At which pressure does the lattice parameter b of NiB (Cmcm) come to 7.269 Å, within 0.004 Å? I tried to answer this with PBEsol calculations in the unnamed code. Only the following settings could be computed: 0, 3, 6, 9 and 12 GPa.

At 0 GPa, the result is 7.304 Å. So far the value was too high. It is well established that pressure usually shortens the lattice parameters, so the next setting to try was 3 GPa, and it gave 7.285 Å. A straight line through the last two runs reaches the target at about 5.5 GPa. The nearest setting available is 6 GPa, and it gives 7.267 Å. That is close enough to the target of 7.269 Å, so the search ends after three runs.